## Finding the biaxial strain in the (001) plane that gives AlCoNi (Cm) the in-plane stress we want

We want to find the biaxial strain in the (001) plane at which AlCoNi (Cm) has an in-plane stress of -5.148 GPa, give or take 0.500 GPa. To get there, we run PBE in VASP 6.6.1. The runs are limited to -2, -1, +1 and +2 %, with nothing in between.

The first run, at -1 %, gives -2.578 GPa. The value so far is too high, and we know that more stretching needs more tensile stress. That points us to -2 %, which gives -5.100 GPa. This is close enough to -5.148 GPa, within the tolerance, so the search is done after two runs.